**Finding the biaxial strain in the (0001) plane that gives Hf4SeS7 (P3m1) the wanted minimum direct gap**

For Hf4SeS7 (P3m1), we search for the biaxial strain in the (0001) plane that gives a minimum direct gap of 0.78 eV within 0.01 eV, calculating each setting with PBE+D3(BJ) in the unnamed plane-wave code. Keep in mind that calculations are available only at -2.25, -1.5, -0.75 and 0 %, so the answer has to be one of these settings.

At 0 %, the first calculation yields 0.89 eV. Result of the first run, at an extreme setting: too high. Settings on one side are therefore excluded, and −0.75 % is run next. It gives 0.88 eV. Since the last step helped but did not reach the target, we push on to −2.25 % and get 0.66 eV. Drawing a straight line through the last two results, we expect the target at about −1.43 %. The nearest setting we can use is −1.5 %, and it gives 0.78 eV. This is within the tolerance, so the search stops here.